We are looking for a crystal among 15 crystals that contain cadmium whose Young's modulus is 48.27 GPa, to within 2.00 GPa. Each candidate is calculated with PET-OMAD-S in UPET 0.3.1, one after the other.

Earlier calculations already give the volume per atom for every candidate. These values are collected here.

| candidate | structure | volume per atom (Å³) |
|---|---|---|
| Cd3Pb9Te6Se4S2 | C2/m | 28.7 |
| Cd4Ge4As3P5 | Cm | 23.8 |
| Cd4SeS3 | Amm2 | 25.6 |
| Li4Zn3CdAs4 | P-43m | 17.7 |
| ZnBeCd4Te4Se2 | P3m1 | 29.2 |
| CdAg2SiSe4 | I-42m | 25.0 |
| BeCd2HgS4 | Pm | 21.7 |
| MgZn3Cd2Se3S3 | P31m | 23.1 |
| MgCd3SeS3 | R3m | 25.0 |
| Be3Cd3Se5S | P3m1 | 21.7 |
| MgCdGe2O6 | Pmn2_1 | 9.8 |
| MgZn2CdSeS3 | Cm | 22.1 |
| Li2Cd4AuPt | R3m | 17.2 |
| Mg2CdAsP | P3m1 | 20.4 |
| HfCdAu2Sn2 | R3m | 22.4 |

We let earlier results guide the search. For crystals that contain cadmium, those with a larger volume per atom have mostly shown a lower Young's modulus. A first run for HfCdAu2Sn2 yields 65.81 GPa. Too high. We therefore moved to a larger volume per atom and took Cd4Ge4As3P5, with 23.8 Å³. It yields 49.25 GPa. This crystal is the one we were looking for, so the search stops here.